To find where the volume per atom of NbP (I4_1md) equals 16.088 Å³ within 0.020 Å³, we vary the strain along [001] under uniaxial stress and calculate each setting with PBE in GPAW 26.7.0. We compute this quantity only at -1.5, 0, +1.5 and +3 %.

Starting at 0 %, we obtain a value of 15.976 Å³. Because stretching a crystal usually gives it more volume and the present value is too low, we choose +1.5 % as the next setting. It gives 16.096 Å³. With this value inside the tolerance around the target of 16.088 Å³, the search concludes.